To find a maximum zone-centre phonon frequency without LO shift of 377.98 cm⁻¹, within 20.00 cm⁻¹, among 11 crystals of space group I4/mmm, I ran PBE calculations in VASP for one candidate after another.

Each candidate's mean atomic mass, which was available beforehand, is given below.

| candidate | mean atomic mass (u) |
|---|---|
| Zr2Cd | 98.3 |
| Co2Ir | 103.4 |
| BeAu2 | 134.3 |
| Cr2Al | 43.7 |
| YAlIn2N4 | 50.2 |
| CuPdSn | 96.2 |
| Na2HgO2 | 55.7 |
| CsAgO | 85.6 |
| PdIr2 | 163.6 |
| SrIn2Si2 | 74.7 |
| LuNi2Ge2 | 87.5 |

Among crystals of space group I4/mmm, a higher mean atomic mass has generally gone together with a lower maximum zone-centre phonon frequency without LO shift in earlier results. The selection here is guided accordingly.

1. The calculation for Zr2Cd, the first candidate, gives 176.10 cm⁻¹.
2. That is too low, so the next candidate should have a lower mean atomic mass: YAlIn2N4, at 50.2 u. It gave 579.92 cm⁻¹.
3. A linear estimate from the last two results points to a mean atomic mass near 74.3 u. The closest remaining candidate is SrIn2Si2, at 74.7 u, which gives 368.01 cm⁻¹.

With this result, the crystal sought has been found, after three runs.